Screening of crystals that contain copper for a chosen Fermi velocity

Target: a Fermi velocity of 4.6 ×10⁵ m/s, within 0.3 ×10⁵ m/s. Candidates: 12 crystals that contain copper. Each is calculated in turn with PBEsol in Quantum ESPRESSO.

The volume per atom of each candidate is known from earlier calculations. The values are listed below.

| candidate | structure | volume per atom (Å³) |
|---|---|---|
| AlCuAg2 | I-4m2 | 14.8 |
| CuAu2Sn | Heusler | 17.3 |
| In2CoCu | P4/mmm | 15.4 |
| NiCu3 | I4/mmm | 11.0 |
| AlCu2Ru | F-43m | 12.4 |
| In2CuAu | P-3m1 | 19.9 |
| CuS | rock salt | 13.8 |
| GaCuO2 | R3m | 11.8 |
| CuRu2Sn | Heusler | 14.4 |
| CuHg3 | Cu3Au type | 19.1 |
| TaCu | WC type | 14.9 |
| CuSe | P4_2/mmc | 20.4 |

The choice of candidates relies on earlier results for crystals that contain copper. There, the Fermi velocity mostly rises with the volume per atom. Those with a larger volume per atom mostly have a higher Fermi velocity.

1. First, CuRu2Sn is tried. Its Fermi velocity is 3.1 ×10⁵ m/s.
2. Since the value is too low, In2CoCu follows. Its volume per atom of 15.4 Å³ is larger. The calculation gives 5.8 ×10⁵ m/s.
3. A straight line through the last two results puts the target at a volume per atom of about 15.0 Å³. Among those left, TaCu comes nearest, at 14.9 Å³. It gives 4.8 ×10⁵ m/s.

This crystal is the one sought. The search ends after three runs.